The aim is to find the strain along [0001] under uniaxial stress at which LiIO3 (P6_3) attains a density of 4.638 g/cm³, to within 0.006 g/cm³. Calculations with PBEsol in VASP provide the answer. We restrict the runs to -1, 0, +1 and +2 %, and no intermediate settings are computed.

A first run at 0 % returns 4.717 g/cm³. The value so far is too high. Since stretching a crystal usually lowers its density, the search moves to +1 %, which gives 4.679 g/cm³. Drawing a straight line through the two latest results puts the target near +2.1 %. At +2 %, the closest setting on offer, the result is 4.641 g/cm³. The value now falls within the tolerance, which ends the search after three runs.